My aim was to find the share of In replaced by Ga for which the lattice parameter a of AlIn2As2P (Imm2) comes to 6.99 Å with an accuracy of 0.02 Å. I did this with PBEsol in the unnamed code. I could only run the calculations at 0, 25, 50, 75 and 100 %.

I started at 75 % and got 6.93 Å.

With the value too low and only one point so far, I needed a second run to see the trend. At 100 % I got 6.85 Å.

A straight line through the last two runs reaches the target at about 56 %. The nearest setting I could use was 50 %, and it gave 6.99 Å.

That is close enough to the target of 6.99 Å, and the search ended after three runs.